The task is to determine the thickness of a film with (001) faces that brings the mean nearest-neighbour distance of HfNi (Cmcm) to 2.539 Å ± 0.001 Å, by calculations with PBEsol in VASP. The accessible settings are limited to 6, 8, 10 and 12 Å.

Run one is made at 12 Å and gives 2.558 Å.

A value too high at the extreme setting leaves settings on one side only. Of these, 10 Å comes next. Its result is 2.549 Å.

The direction was right and the step too short. At 6 Å, further on, the value is 2.537 Å.

Between 6 Å and 10 Å the value crosses the target. A run at 8 Å, within that interval, gives 2.540 Å.

The target was 2.539 Å. This result is within the tolerance, so no further run is needed.